Which of 8 crystals of space group P6_3mc has a density of 5.023 g/cm³, within 0.100 g/cm³? The density is calculated for one candidate at a time, with rev-vdW-DF2 in VASP 6.6.1. Known mean atomic mass of each candidate:

```
candidate  mean atomic mass (u)
TiSe2                        69
LaTeCl                      101
AlSe                         53
PbCl2                        93
ZrTeSe                       99
WTeSe                       130
PtSeS                       102
GaInSe2                      86
```

Among crystals of space group P6_3mc, a higher mean atomic mass mostly goes with a higher density. This is known from earlier results. The search uses it to pick candidates.

Candidate 1 is ZrTeSe. The calculated density is 5.883 g/cm³.

The value is too high, so the search moves to a lower mean atomic mass. PbCl2 has 93 u, and its result is 5.075 g/cm³.

This crystal fits. The search is complete after two runs.